## Finding a crystal with a given density among crystals that contain nickel

Which of 11 crystals that contain nickel comes to a density of 6.0 g/cm³, within 0.2 g/cm³, is found by calculating the candidates one after another with PBEsol in the unnamed plane-wave code. The mean atomic mass needs no new calculation, since it is known for every candidate. Here it is.

```
candidate,mean atomic mass (u)
Al4Ni3Ru (P4/mmm),48.13
Ni2AuPdSn2 (P4/nmm),109.70
Mg3Ni3As4 (P-43m),54.87
CoNiSiGe (P2_1),54.59
CeYNi6B4 (P6/mmm),52.04
Al3CoNiCu (Cmcm),43.69
CoNi6Pt (P4/mmm),75.77
Ti4Ni5SiGe2 (C2),54.86
In3NiAg (P3m1),102.20
Ni2Pt (I4/mmm),104.16
CoNiCu4Ag2 (P4/mmm),73.44
```

Among crystals that contain nickel, a higher mean atomic mass has mostly gone together with a higher density in earlier results, and the search makes use of this. For Ni2AuPdSn2, tried first, the density is 11.1 g/cm³. Too high, so we move to a lower mean atomic mass. The choice is Ti4Ni5SiGe2, whose mean atomic mass is 54.86 u, and its result is 7.0 g/cm³. The result is above the target. Turning to a crystal with a lower mean atomic mass, we pick Al4Ni3Ru (48.13 u) and get 6.6 g/cm³. The last result lies above the target, which calls for a lower mean atomic mass. The candidate Al3CoNiCu, at 43.69 u, yields 6.0 g/cm³. The target of 6.0 g/cm³ has now been reached closely enough, and this crystal ends the search after four runs.